The target was an ionisation energy of 5.9 eV, within 0.1 eV. The candidates were 12 films that contain indium. I calculated one at a time, with PBEsol+D3 in GPAW. All crystal structures come from an earlier relaxation with PBEsol. Here is the band gap of each candidate from earlier calculations.

```
candidate	crystal structure	film	band gap (eV)
Ga2InP3(11-20)	P3m1	3.9 Å	1.8
Al2InAsP2(11-20)	P3m1	10.0 Å	0.9
GaInO3(100)	C2/m	19.1 Å	1.6
In3SbAsP(010)	Cm	8.7 Å	1.0
In2SeS(100)	Pmn2_1	6.0 Å	0.7
AlInO3(10-10)	P6_3/mmc	8.5 Å	1.4
In2BAs3(11-20)	P3m1	8.0 Å	0.7
AlGaInAs3(11-20)	P3m1	6.2 Å	0.3
In2SbAs(11-20)	R3m	4.5 Å	1.3
AlGa2In3As3P3(010)	Cm	18.3 Å	0.8
AlGaInN3(100)	P2_1	9.8 Å	1.4
InSb(110)	–	9 Å, Sb at the surface	0.7
```

I chose by band gap. In earlier results for films that contain indium, crystals with a larger band gap mostly have a higher ionisation energy.

GaInO3(100) came first, with a result of 6.8 eV. The value was too high, so the next candidate needed a smaller band gap. Al2InAsP2(11-20) has 0.9 eV. Its result was 5.4 eV. A straight line through the last two results puts the target at a band gap of about 1.2 eV. Of those left, In2SbAs(11-20) comes nearest, at 1.3 eV. It gave 4.9 eV. In2SbAs(11-20) went the wrong way, despite the rule of thumb. Band gap clearly isn't the whole story. The search continued. As the result falls short of the target, AlInO3(10-10), with a larger band gap of 1.4 eV, is calculated next and gives 5.9 eV. AlInO3(10-10) hits the target at 5.9 eV, after four runs.